## Selecting from crystals that contain indium by longitudinal speed of sound

This entry identifies which of 11 crystals that contain indium has a longitudinal speed of sound of 8.32 km/s, within 0.10 km/s. It calculates the longitudinal speed of sound for one candidate at a time with PET-OMAD-S in UPET. For each candidate, the mean nearest-neighbour distance is already known from earlier calculations:

\begin{tabular}{lr}
\hline
candidate & mean nearest-neighbour distance (Å) \\
\hline
In2SbP (P3m1) & 2.622 \\
ZrHf6InN8 (Fm-3m) & 2.258 \\
Sc4InN5 (C2/m) & 2.205 \\
GaInSb2 (P3m1) & 2.698 \\
In4SbAsP2 (Cm) & 2.589 \\
AlIn2P3 (P3m1) & 2.451 \\
AlInBSb3 (Imm2) & 2.528 \\
Ga3InBi2SbP (Cm) & 2.549 \\
Sc6InSnC2 (Fm-3m) & 2.431 \\
InBiS3 (R3c) & 2.602 \\
AlGa2In3P6 (C222) & 2.417 \\
\hline
\end{tabular}

For crystals that contain indium, earlier results link a larger mean nearest-neighbour distance to a lower longitudinal speed of sound in most cases. The choice of the next candidate follows this trend.

The search starts with AlInBSb3, whose longitudinal speed of sound comes out at 4.10 km/s. That is too low, so the next candidate has a smaller mean nearest-neighbour distance: Sc4InN5, with a mean nearest-neighbour distance of 2.205 Å. It gives 8.34 km/s. The result for Sc4InN5, 8.34 km/s, matches the target of 8.32 km/s, and the search stops after two runs.